My aim in this section is to find the biaxial strain in the (001) plane at which Al3Co2Cu (C2/m) attains a volume per atom of 12.17 Å³, to within 0.03 Å³. The calculations were done with PET-OMat-S, using UPET. The available data are limited to the settings -3.6, -2.4, -1.2 and 0 %.

The first run, at 0 %, gives 12.73 Å³. The value so far is too high. Since stretching a crystal usually gives it more volume, I move to -1.2 %, which gives 12.54 Å³.

Drawing a straight line through the two most recent points, I expect the target at about -3.5 %. The nearest setting I can use is -3.6 %, giving 12.18 Å³. The result falls within the tolerance, and three runs were enough to reach it.